The task is to find a strain along [001] under uniaxial stress for TiPd3 (Cu3Au type). At that strain along [001] under uniaxial stress, the density should be 10.577 g/cm³, within 0.005 g/cm³. Calculations with PBEsol in the unnamed code answer this. The settings at which a calculation may be performed are restricted to -1.6, -0.8, 0, +0.8 and +1.6 %.

Start at +0.8 %. The result is 10.514 g/cm³. So far the result was too low. It is known that stretching a crystal usually lowers its density. That pointed to −0.8 % as the next setting. The run gave 10.565 g/cm³. The last step went the right way but not far enough. So the next run is further on, at −1.6 %. It gives 10.588 g/cm³. Result: no setting fits. The neighbours −1.6 % and −0.8 % straddle the target of 10.577 g/cm³. Both miss it by more than the tolerance. The closer value is 10.588 g/cm³, for −1.6 %. A straight line between the two results reaches the target at about −1.22 %.